### A wanted band gap among crystals that contain zinc

The question is which of 14 crystals that contain zinc comes within 0.09 eV of a band gap of 1.33 eV. Calculations with HSE06@PBE in GPAW 26.7.0 check one candidate at a time. These calculations use structures relaxed earlier with PBE. The following list shows the mean atomic mass, known for all candidates.

```
candidate            mean atomic mass (u)
Na2ZnTe2 (P2_1/c)                   73.31
Zn2BeTeS2 (Imm2)                    55.25
MgZnCd2S4 (Amm2)                    55.34
MgZnCd4O6 (P3m1)                    52.94
Zn4Se3O (P-43m)                     64.30
ZnO (P4_2/mnm)                      40.69
ZnGeO3 (R32)                        37.20
ZnGa4CdO8 (C2/m)                    41.76
MgZnCd2Se4 (Pc)                     78.80
MgZnO2 (I4_1/amd)                   30.42
Mg3Zn3Al3GaO12 (Cm)                 27.81
ZnSe (P6_422)                       72.18
Zn2TeS (P3m1)                       72.60
Zn2AlGaIn2O8 (C2/m)                 41.79
```

For crystals that contain zinc, earlier results link a higher mean atomic mass to a smaller band gap in most cases. The search uses this to pick candidates. The first candidate is MgZnO2, with a band gap of 3.49 eV. That is too high, so the next candidate has a higher mean atomic mass: ZnSe, at 72.18 u. It gives 1.35 eV. The result matches the target of 1.33 eV within the tolerance. This is the crystal the search looks for.